Pt2Rh (CdI2 type): finding the biaxial strain in the (0001) plane that gives a chosen maximum zone-centre phonon frequency without LO shift

For Pt2Rh (CdI2 type), the maximum zone-centre phonon frequency without LO shift depends on the biaxial strain in the (0001) plane. Runs with CHGNet 0.3.0 in the chgnet package are used to find where it equals 154.94 cm⁻¹, within 0.80 cm⁻¹. Only the settings 0, +0.75, +1.5 and +2.25 % can be computed.

We begin at 0 %. The result is 152.92 cm⁻¹.

The opening run sat at one end of the range of settings. Its value is too low. This leaves only the settings on one side. The search continues with +0.75 %, which yields 154.82 cm⁻¹.

With this result the target is met within the tolerance. In total the search took two runs.